This search concerns TaNbN2 (P3m1): which pressure gives a lattice parameter a of 3.1081 Å, within 0.0050 Å? Each run is a PBEsol calculation in VASP 6.6.1. Only the settings 0, 5, 10 and 20 GPa are available, so the search is limited to these values.

We start at 0 GPa and get 3.1379 Å. Our value is too high, and pressure usually shortens the lattice parameters. The search therefore moves to 10 GPa, where we get 3.0830 Å. From the last two runs, a linear estimate points to 5.4 GPa. Rounding to the nearest available setting, we run at 5 GPa and obtain 3.1094 Å. This is within the tolerance, so the search ends here.